**Biaxial strain in the (10-10) plane as a control of the volume per atom in Cd2Sn2Se3S (R3m)**

Using LDA in SIESTA, we search for the biaxial strain in the (10-10) plane at which Cd2Sn2Se3S (R3m) has a volume per atom of 23.525 Å³, to within 0.030 Å³. Calculations are available only at -1, 0, +1 and +2 %.

We begin at +1 %, which gives 23.748 Å³. It is known that stretching a crystal usually gives it more volume. As the result was too high, the search moved to 0 % and obtained 23.517 Å³.

The target of 23.525 Å³ is thus met within the tolerance, and the search stops here. Interpolation between the runs places the exact value of 23.525 Å³ at about +0.03 %.